The question was at which biaxial strain in the (0001) plane the mean nearest-neighbour distance of HfPtTeSe3 (P3m1) comes to 2.624 Å, within 0.001 Å. We answered it with PBE+D3(BJ) calculations in VASP 6.6.1. Calculations are available only at -2, -1, 0, +1 and +2 %.

The first run, at 0 %, gave 2.631 Å. So far the result is too high. It is known that stretching a crystal usually moves its atoms apart. The search therefore moves to -2 %. There the value is 2.617 Å. From the last two runs, a linear estimate puts the target at about -1.0 %. The run at the nearest setting, -1 %, yielded 2.624 Å. This meets the tolerance. In total, the search required three runs.